At what biaxial strain in the (11-20) plane does the volume per atom of Ta2W3MoN6 (P3m1) come to 12.629 Å³, within 0.010 Å³? This is answered by calculations with PBE, carried out in VASP 6.6.1. The data set contains runs for 0, +1, +2 and +3 %, and for no other settings.

At 0 %, the first calculation gives 12.346 Å³.

The current value is too low, and stretching a crystal usually gives it more volume. The search therefore moves to +1 %, which gives 12.422 Å³.

Drawing a straight line through the last two results puts the target near +3.7 %. The closest setting that can be used is +3 %, and it gives 12.636 Å³.

This meets the target of 12.629 Å³ within the tolerance. The search took three runs in total.